For Ge2Pb5C3 (P3m1), the pressure was sought at which the density equalled 8.71 g/cm³ to within 0.03 g/cm³. All runs used rev-vdW-DF2 in CP2K 2026.2. Runs were restricted to 0, 1.5, 3 and 4.5 GPa.

The starting point was 0 GPa. The result was 8.23 g/cm³.

The last result was too low. The next setting, 3 GPa, was chosen on the side indicated by the fact that pressure raises the density. It gave 8.70 g/cm³. This satisfied the target value, 8.71 g/cm³, within the tolerance. The search was stopped after two runs.